Using r2SCAN+rVV10 in the unnamed plane-wave code, we calculate the maximum zone-centre phonon frequency without LO shift of candidates from a set of 11 crystals of space group P3m1, one at a time, until one lies within 20.00 cm⁻¹ of 216.37 cm⁻¹.

The following table gives the known mean atomic mass for each candidate.

| candidate | mean atomic mass (u) |
|---|---|
| ScInSiS | 55.0 |
| ScInCS | 51.0 |
| Cd2AsBr | 94.9 |
| Zn2TeSe | 84.3 |
| Ga3InTeSe3 | 86.1 |
| ScInGeS | 66.1 |
| SiPbC2 | 64.8 |
| GaAlN2 | 31.2 |
| YGaInN3 | 52.6 |
| AlInBN3 | 32.4 |
| YGaP2 | 55.1 |

The choice is guided by what earlier results show for crystals of space group P3m1: where the mean atomic mass is higher, the maximum zone-centre phonon frequency without LO shift is mostly lower.

Our first candidate, Ga3InTeSe3, gives a maximum zone-centre phonon frequency without LO shift of 297.15 cm⁻¹.

The value is above the target, so we go to a higher mean atomic mass. Cd2AsBr, with 94.9 u, gives 215.19 cm⁻¹.

With this result, the crystal we were after has been found.